Among 10 crystals that contain germanium, I looked for one with a minimum direct gap of 4.5 eV, within 0.1 eV, calculating one at a time with r2SCAN in GPAW.

The table gives the mean atomic mass, known beforehand, for each candidate.

<table>
<tr><th>candidate</th><th>structure</th><th>mean atomic mass (u)</th></tr>
<tr><td>ZrHfGe2O6</td><td>P4/mmm</td><td>51</td></tr>
<tr><td>Ti2GeO6</td><td>C222</td><td>29</td></tr>
<tr><td>Li2GeS3</td><td>Cmc2_1</td><td>30</td></tr>
<tr><td>BaGeO3</td><td>P2_12_12_1</td><td>52</td></tr>
<tr><td>SiGe5N8</td><td>Pm</td><td>36</td></tr>
<tr><td>Si2Ge3Sn</td><td>Pmn2_1</td><td>65</td></tr>
<tr><td>Be2GeSnAs4</td><td>I-4</td><td>64</td></tr>
<tr><td>Si2GeN4</td><td>P2_1/m</td><td>26</td></tr>
<tr><td>SiGe3O8</td><td>C2/m</td><td>31</td></tr>
<tr><td>Ge2Se3S</td><td>C2</td><td>69</td></tr>
</table>

To choose, I relied on what earlier results show for crystals that contain germanium: where the mean atomic mass is higher, the minimum direct gap is mostly smaller.

1. The first candidate was Ti2GeO6, and its minimum direct gap came out as 4.2 eV.
2. Since the result was too low, I moved to a crystal with a lower mean atomic mass, Si2GeN4 (26 u), and got 4.5 eV.

Since this is within the tolerance, this crystal is the answer, found after two runs.